## Search over pressure for a specified volume per atom of Ti2PtMoSi4 (Pm)

This entry records a search for the pressure at which Ti2PtMoSi4 (Pm) has a volume per atom of 14.36 Å³, to within 0.07 Å³. All runs use PET-MAD-S 1.6 in UPET. No settings other than 0, 4, 8 and 16 GPa could be computed in this series.

The initial run at 0 GPa returned 14.88 Å³. The present result is too high, and because pressure lowers the volume per atom, the appropriate side of the range is clear. The next run, at 4 GPa, returned 14.50 Å³. The result moved towards the target without reaching it. A run further on, at 16 GPa, gave 13.51 Å³. With the target between the values at 4 GPa and 16 GPa, the intermediate setting 8 GPa was tried. It gave 14.17 Å³. The target of 14.36 Å³ is bracketed by the results for 4 GPa and 8 GPa, which are neighbours among the available settings. Both miss the tolerance, so no setting is accepted. The result for 4 GPa is the closest, at 14.50 Å³. By linear interpolation the target would be reached at about 5.7 GPa.